This search uses LDA in CP2K 2026.2 to find the biaxial strain in the (0001) plane at which Al3SbAs2 (P3m1) reaches a volume per atom of 23.22 Å³ within 0.08 Å³. The calculations can only be run at the following settings: -4.5, -3, -1.5 and 0 %.

We begin at −1.5 % and obtain 23.73 Å³. The result so far is too high. Since stretching a crystal usually gives it more volume, the next setting should lie on the side that corrects this, so we ran −4.5 %, which gave 22.67 Å³.

A linear estimate from the last two runs puts the target at roughly −2.9 %. The nearest setting available is −3 %, and the run there yields 23.20 Å³. That is close enough to the target of 23.22 Å³, and no further runs were needed. In total the search took three runs.